To find the share of Y replaced by Lu that gives NaYS2 (R-3m) a longitudinal speed of sound of 4.8 km/s (within 0.1 km/s), I ran VASP 6.6.1 with PBEsol at several settings. The calculations can only be done at 0, 33.3, 66.7 and 100 %, so those are the values to pick from.

I began with a run at 66.7 %. It came out at 4.6 km/s.

The value was too low. With one point I didn't know the direction, so I tried 33.3 %. That gave 4.9 km/s.

This lies within the tolerance of the target. The search took two runs.

Between the runs, an interpolation puts exactly 4.8 km/s near 44.4 %.